To find the biaxial strain in the (0001) plane at which ZrHfC2 (R-3m) has a density of 9.49 g/cm³ (within 0.03 g/cm³), I ran PBE calculations in CP2K 2026.2. We can run the calculations at -2, -1, 0, +1 and +2 % and at no other setting.

The first run is at 0 % and gives 9.63 g/cm³. So far the value is too high. The next setting follows from the fact that stretching a crystal usually lowers its density, which points to +1 %. Its result is 9.50 g/cm³. The value is acceptably close to 9.49 g/cm³, so no further runs are needed.